**Searching crystals with the cubic Laves structure for a chosen density**

In this example we search among 13 crystals with the cubic Laves structure. The goal is a density of 4.133 g/cm³, within 0.400 g/cm³. We run PBE calculations in VASP, one candidate after another.

The mean atomic mass does not need to be calculated. The table below gives it for every candidate.

| candidate | mean atomic mass (u) |
|---|---|
| BO2 | 14.27 |
| NaTi2 | 39.57 |
| Cu2Pt | 107.39 |
| Co2Bi | 108.95 |
| CdGe2 | 85.89 |
| HfN2 | 68.83 |
| WSi2 | 80.00 |
| CdAu2 | 168.78 |
| TiSi2 | 34.68 |
| PdPt2 | 165.53 |
| TlB2 | 75.33 |
| V2H | 34.30 |
| Li2Au | 70.28 |

For crystals with the cubic Laves structure, a higher mean atomic mass mostly goes with a higher density. Earlier results show this. It helps us pick the next candidate.

Let us begin with Li2Au. Its density is 8.082 g/cm³. The value lies above the target. The next candidate should have a lower mean atomic mass. V2H has 34.30 u, and it gives 4.338 g/cm³. This crystal is the one we wanted. The search ends after two runs.